Among 9 films with (10-10) faces, the aim is to find one with an ionisation energy of 5.5 eV, within 0.1 eV, calculating one candidate at a time with WC in SIESTA.

Earlier calculations give the band gap of each candidate, as listed below.

| candidate | crystal structure | film | band gap (eV) |
|---|---|---|---|
| ZnS(10-10) | wurtzite | 13.1 Å | 2.486 |
| Zn3CdO4(10-10) | – | 11 Å, Cd at the surface | 0.631 |
| CdS(10-10) | P6_3mc | 7.3 Å | 1.435 |
| ZnSnF6(10-10) | R-3 | 7.6 Å | 1.731 |
| MgZn3O4(10-10) | – | 11 Å, Mg at the surface | 1.389 |
| Cd3Se2S(10-10) | – | 11 Å, S at the surface | 1.385 |
| Cd3TeSe2(10-10) | – | 11 Å, Te at the surface | 0.798 |
| HgS(10-10) | wurtzite | 14.4 Å | 0.603 |
| Na2LiF3(10-10) | P-3m1 | 8.2 Å | 5.324 |

As earlier results for films with (10-10) faces show, those with a larger band gap tend to have a higher ionisation energy, which serves as a guide in choosing candidates. A first calculation for Na2LiF3(10-10) yields 6.4 eV. To bring the value down, the next candidate is ZnSnF6(10-10), whose band gap is smaller at 1.731 eV. The result is 8.0 eV. Moving away from the target, the result for ZnSnF6(10-10) runs against the rule of thumb, and band gap evidently is not all that counts. The search goes on. Since the value is too high, a crystal with a smaller band gap is chosen next. This is HgS(10-10), with 0.603 eV, and it gives 5.5 eV. With this result inside the tolerance, the search among crystals ends after three runs.